# Tuning the distance to the site's neighbours of Sc2SiGeO7 (Cm) by share of O replaced by N

The aim was to find the share of O replaced by N at which the distance to the site's neighbours of Sc2SiGeO7 (Cm) came to 1.733 Å, within 0.003 Å. The runs used SevenNet-l3i5 in SevenNet. Only a fixed set of settings was available for the simulations: 0, 4.76, 7.14 and 14.29 %.

The search began at 7.14 %, which gave 1.744 Å.

That was too high, and a single run could not show which way to go, so a second run followed at 4.76 %. It gave 1.734 Å.

At 4.76 %, with 1.734 Å, the target of 1.733 Å was met. The search took two runs.